The task is to find the biaxial strain in the (001) plane at which TiPdSi2 (Pmn2_1) has a density of 6.202 g/cm³, to within 0.010 g/cm³. The answer is sought through PBE calculations in Quantum ESPRESSO. Results can be obtained at -4.5, -3, -1.5 and 0 % and at no other setting.

Starting at 0 %, one obtains 5.980 g/cm³. The last value was too low, and stretching a crystal usually lowers its density. Accordingly, -1.5 % is tried next and yields 6.083 g/cm³. From the last two runs, a linear estimate puts the target at about -3.2 %. At -3 %, the nearest setting to this, the result is 6.176 g/cm³. Further along in the same direction, at -4.5 %, the result is 6.245 g/cm³. No available setting meets the target. Settings -4.5 % and -3 % are adjacent and bracket 6.202 g/cm³, yet both miss it by more than the tolerance. The nearer result, 6.176 g/cm³, comes from -3 %, and a straight line between the two results crosses the target at roughly -3.6 %.